**Finding a crystal with a chosen electron affinity among films with (001) faces**

This search covers 11 films with (001) faces. The target is an electron affinity of 1.678 eV, within 0.100 eV, calculated with HSE06@PBE in GPAW 26.7.0 for one candidate at a time. Before these calculations, the structures were relaxed with PBEsol, which is not the method used here. Values of band gap from prior calculations are available for all candidates:

\begin{tabular}{lrrr}
\hline
candidate & crystal structure & film & band gap (eV) \\
\hline
CsAgCl2(001) & – & 11 Å, Ag at the surface & 4.30 \\
BaCl2(001) & Pnma & 14.0 Å & 6.43 \\
Ta3In3Te4O8(001) & – & 8 Å, Te at the surface & 0.71 \\
NaBr(001) & rock salt & 11.8 Å & 5.39 \\
BaSe(001) & rock salt & 16.4 Å & 2.69 \\
NaZnF3(001) & Pnma & 5.4 Å & 6.29 \\
AgCl(001) & rock salt & 10.9 Å & 2.55 \\
AgAsO2(001) & C2 & 12.6 Å & 3.49 \\
CdSnO3(001) & C2/m & 7.0 Å & 2.61 \\
TlHgSe(001) & – & 7 Å, Tl at the surface & 0.95 \\
K2Na3Cl5(001) & – & 14 Å, K at the surface & 5.86 \\
\hline
\end{tabular}

The choice is guided by earlier results for films with (001) faces: in these, a larger band gap mostly accompanies a smaller electron affinity.

First, AgCl(001) is calculated, giving 3.998 eV. As the value is above the target, K2Na3Cl5(001) is tried next, having a larger band gap (5.86 eV). It yields 0.705 eV. By a linear estimate from the last two results, the target corresponds to a band gap of about 4.88 eV. The nearest remaining candidate is NaBr(001), at 5.39 eV. It gives 1.834 eV. The search ends here without a match. On the results so far and the rule guiding the search, the sought crystal should have a band gap between 5.39 eV and 5.86 eV, but none of the untried candidates falls in that range. The nearest result was that of NaBr(001), at 1.834 eV.